# Crystals that contain phosphorus: finding a match for a target volume per atom

The question is which of 13 crystals that contain phosphorus reaches a volume per atom of 24.5 Å³, give or take 0.5 Å³. Each candidate gets its own r2SCAN calculation in VASP. For guidance, this is the known mean atomic mass of each candidate:

```
candidate          mean atomic mass (u)
Ti2P (P-62m)                         42
Ta4CoP (P4/mcc)                     136
B8SbAsP6 (Amm2)                      29
B3SbAsP (Cm)                         43
AlGa5As4P2 (Pmm2)                    61
Ga2InSbP2 (I-4m2)                    73
K6NbPSe8 (R3)                        62
MgBe3Ge4P8 (C2)                      37
Al5Ga3P4N4 (P1)                      33
Al4As3P (I-42m)                      45
Al5AsP4 (I-4)                        33
Al2GaP3 (Imm2)                       36
GaIn3As3P (Pm)                       84
```

For crystals that contain phosphorus, a higher mean atomic mass has mostly gone with a larger volume per atom in earlier results, so that's a useful guide here.

We begin with Al4As3P and get a volume per atom of 22.2 Å³. Since the result is below the target, we pick AlGa5As4P2 with its higher mean atomic mass of 61 u. That gives 21.9 Å³. So AlGa5As4P2 took us further from the target, even though mean atomic mass said otherwise. Mean atomic mass is only a rough guide, and the search continues. Since the result is below the target, we pick GaIn3As3P with its higher mean atomic mass of 84 u. That gives 26.3 Å³. A linear estimate from the last two runs points to a mean atomic mass of around 75 u. So next is Ga2InSbP2, at 73 u, and the result is 24.8 Å³. This one meets the target of 24.5 Å³ within the tolerance, which makes it the crystal we were after.